The pressure at which the minimum direct gap of CdTe (zinc blende) reaches 1.32 eV, within 0.01 eV, is determined from calculations with r2SCAN in GPAW 26.7.0. The set of settings for which runs are possible is limited to 0, 1, 2 and 4 GPa.

Starting at 0 GPa, the calculation yields 1.17 eV. A value that was too low was obtained at the extreme setting used first, so that only one side of the range was left to be searched. The calculation with 1 GPa gave 1.25 eV.

A linear estimate from the last two runs places the target at about 1.9 GPa. The calculation is therefore performed at 2 GPa, the closest available setting, and yields 1.32 eV. This result meets the target within the tolerance. The search was accordingly concluded, three runs having been made in all.